Which of the films that contain caesium meets the ionisation energy requirement

Which of 12 films that contain caesium has an ionisation energy of 1.923 eV, within 0.100 eV? To answer this, the ionisation energy is calculated with PBE in GPAW for one candidate after another. All calculations used structures that had been relaxed beforehand with PBEsol.

The following table gives the band gap of the candidates, based on earlier calculations.

| candidate | crystal structure | film | band gap (eV) |
|---|---|---|---|
| CsScF4(100) | I-4m2 | 8.1 Å | 6.353 |
| CsRbSnF6(11-20) | P3m1 | 12.4 Å | 5.168 |
| CsI(110) | CsCl type | 12.7 Å | 3.515 |
| Cs2PtC2(11-20) | P-3m1 | 11.2 Å | 0.825 |
| CsCNO(001) | Pnma | 11.2 Å | 4.436 |
| Cs2TiBr3Cl3(11-20) | R3m | 14.8 Å | 1.728 |
| Cs2TiBr2Cl4(110) | Imm2 | 18.0 Å | 1.740 |
| CsInTe3(010) | P2_1/c | 6.6 Å | 1.643 |
| CsRbTiF6(11-20) | P3m1 | 12.1 Å | 4.552 |
| CsCl(110) | rock salt | 12.2 Å | 4.221 |
| CsBrF6(11-20) | R-3 | 4.0 Å | 3.728 |
| Cs2HfCl6(111) | Fm-3m | 11.9 Å | 4.302 |

Earlier results for films that contain caesium show that those with a larger band gap mostly have a higher ionisation energy. This guides the choice of candidates.

We start with CsBrF6(11-20), which gives 8.090 eV.

That is too high. A candidate with a smaller band gap is needed, so CsInTe3(010) (1.643 eV) comes next and gives 4.485 eV.

Since the value is too high, the next choice is Cs2PtC2(11-20), with a smaller band gap of 0.825 eV. The result is 1.978 eV.

With this result, the search for a crystal near 1.923 eV is complete.